The aim is to find, among 9 crystals of three elements, a crystal whose band gap is 0.72 eV within 0.10 eV. Each candidate is calculated in turn with HSE06 in VASP 6.6.1. All crystal structures had previously been relaxed using PBEsol. Below, each candidate is listed with its known mean atomic mass.

```
candidate	structure	mean atomic mass (u)
Ca3AsP	Pmm2	45.23
HfTiO4	P6_3	48.39
Zn3CdSe4	P3m1	78.05
GaAgTe2	P3m1	108.20
Al4RuOs	C2/m	66.54
HfTi3O8	Cmmm	37.51
Al2BAs3	I-4m2	48.26
ScGaN2	Fd-3m	35.67
LiAlS2	R3m	24.51
```

The choice of candidates is guided by earlier results for crystals of three elements. In these, the band gap is mostly smaller when the mean atomic mass is higher.

1. For ScGaN2, the first candidate, the band gap is 2.55 eV.
2. Since the value is too high, Al4RuOs is taken next for its higher mean atomic mass of 66.54 u. The result is 0.77 eV.

The result agrees with the target of 0.72 eV within the tolerance. This crystal is the one looked for.